The task is to find the pressure that brings the minimum direct gap of SiGe (P3m1) to 0.500 eV within 0.007 eV. I use PBEsol in Quantum ESPRESSO 7.5 for each run. All structures were first relaxed with PBE, and I used them as they were. Runs are only possible at 0, 1, 2, 3 and 4 GPa.

A first run at 0 GPa yields 0.366 eV. Starting from the extreme setting gave a value that is too low, so I move inward to 2 GPa. The result is 0.435 eV. The straight line through the last two runs crosses the target at about 3.9 GPa. I therefore calculate at 4 GPa, the nearest setting, which yields 0.499 eV. This is within the tolerance, so the search ends here after three runs.